Screening films with (001) faces that contain selenium for a crystal with a given surface energy

The task is to pick, from 9 films with (001) faces that contain selenium, a crystal with a surface energy of 0.197 J/m² within 0.020 J/m². We calculate the surface energy with SevenNet-l3i5 in SevenNet 0.13.0, one candidate at a time.

We begin from the mean nearest-neighbour distance of each candidate, known from earlier calculations and shown in the table below.

```
candidate      crystal structure    film  mean nearest-neighbour distance (Å)
NiAsSe(001)                P2_13  11.8 Å                               2.3826
RhPSe(001)                 P2_13  11.6 Å                               2.3212
PdTeSe(001)                 C2/m   5.8 Å                               2.5456
Ni3Se4(001)                 C2/m  10.5 Å                               2.3279
BaSe(001)              rock salt  13.1 Å                               3.2686
PbSe(001)              rock salt  12.4 Å                               2.8904
GaMo4Se8(001)              F-43m  15.2 Å                               2.4725
CaSe(001)              rock salt  17.9 Å                               2.9544
PdSe2(001)                  Pa-3  12.4 Å                               2.4846
```

Since earlier results for films with (001) faces that contain selenium show that a larger mean nearest-neighbour distance mostly goes with a lower surface energy, this trend serves as a guide in the search. We begin with PbSe(001), which gives 0.139 J/m². The result is too low. Following the rule of thumb, we pick PdTeSe(001), which has a smaller mean nearest-neighbour distance of 2.5456 Å, and obtain 0.199 J/m². The result agrees with 0.197 J/m² within the tolerance, so this is the crystal that was sought.